Among 10 crystals that contain aluminium, one with a band gap of 3.40 eV, within 0.10 eV, is sought. Candidates are calculated one at a time with rVV10 in VASP 6.6.1. All calculations use structures relaxed earlier with PBE.

Each candidate's mean atomic mass is known beforehand and listed below.

\begin{tabular}{lrr}
\hline
candidate & structure & mean atomic mass (u) \\
\hline
AlInP2 & R3m & 51 \\
AlGa3O6 & Cm & 33 \\
AlFeCo2 & P4/mmm & 50 \\
Al2GaInN4 & I-4 & 37 \\
Zr2NbAl3N6 & P3m1 & 37 \\
NbAlO4 & P-4m2 & 31 \\
AlBN2 & P3m1 & 16 \\
YAl6InO12 & P1 & 28 \\
AlGeAsSe & P4/mmm & 63 \\
AlGaPN & Pmm2 & 35 \\
\hline
\end{tabular}

For crystals that contain aluminium, earlier results link a higher mean atomic mass mostly to a smaller band gap. The search uses this to choose candidates.

Starting with AlGeAsSe gives 0.00 eV. To bring the value up, AlGa3O6 with a lower mean atomic mass (33 u) is calculated next: 2.30 eV. By a straight line through the last two results, the target lies at a mean atomic mass of about 19 u. AlBN2 (16 u) is nearest and yields 4.33 eV. A straight line through the last two points calls for a mean atomic mass of about 24 u. YAl6InO12, whose mean atomic mass is 28 u, comes nearest and gives 3.34 eV. The result is within the tolerance, and this crystal is the one sought.